### Searching over biaxial strain in the (001) plane for a target density in Ca2RuO4 (Cmce)

Here we search for one setting. What biaxial strain in the (001) plane brings the density of Ca2RuO4 (Cmce) to 4.678 g/cm³? We accept any result within 0.008 g/cm³. The runs use VASP 6.6.1 with r2SCAN. Our choice is limited to -2, -1, 0, +1 and +2 %. Any other setting is outside what we can compute.

First try: -2 %. This gives 4.730 g/cm³.

So far the value is too high. Since stretching a crystal usually lowers its density, the search moves to 0 %. That run gives 4.654 g/cm³.

Draw a straight line through the last two runs. It reaches the target at about -0.6 %. The nearest available setting is -1 %. It gives 4.692 g/cm³.

None of the settings gives a result within the tolerance. The target of 4.678 g/cm³ is bracketed by the neighbours -1 % and 0 %. Of these, -1 % comes closest, with 4.692 g/cm³. If we join the two results by a straight line, the target sits at about -0.6 %.